Which of 12 crystals that contain oxygen reaches a bulk modulus of 167.5 GPa, to within 5.0 GPa? Candidates are calculated in turn with SevenNet-0 in SevenNet 0.13.0. For each candidate, the formation energy is known from earlier calculations and appears in the following table.

```
candidate            formation energy (eV/atom)
Ba3ZrSn2O9 (P4/mmm)                     -2.5835
Zr2HfSi3O12 (P2)                        -3.0092
TaNbAg2O6 (R3)                          -1.9083
Mg2Ti3GaO8 (R-3m)                       -2.6883
SrCaHf2O6 (P4/mmm)                      -3.3413
YAlO3 (P3m1)                            -3.0234
Zr3NbO8 (R-3m)                          -3.0589
Y2O3 (P-3m1)                            -3.5194
ThHf2O6 (P-31m)                         -3.6296
Y2Sc2ZrHfO10 (Cm)                       -3.5404
LaYGa2O6 (P-3m1)                        -2.6820
CaGaAsO (P6_3mc)                        -1.5681
```

For crystals that contain oxygen, earlier results link a higher formation energy with a lower bulk modulus in most cases, which indicates where to look next. The first candidate is Y2Sc2ZrHfO10, with a bulk modulus of 148.3 GPa. With the result below the target, the search moves to a lower formation energy and takes ThHf2O6 (-3.6296 eV/atom), which gives 164.6 GPa. This is the crystal that matches 167.5 GPa, found after two runs.